Task: find the pressure at which the lattice parameter c of SiPbN2F2 (Cmmm) reached 2.963 Å, within 0.002 Å. Calculations were run with PBEsol in GPAW. Settings available for the runs: 0, 2.5, 5 and 7.5 GPa. Nothing in between could be run.

The first run, at 0 GPa, gave 2.989 Å. Since the value was too high and pressure usually shortens the lattice parameters, the setting was moved to 2.5 GPa. That run gave 2.975 Å. From a straight line through the last two points, the target lay at about 4.6 GPa. At 5 GPa, the nearest available setting, the result was 2.963 Å. This result was close enough to the target of 2.963 Å, within the tolerance, and the search was finished.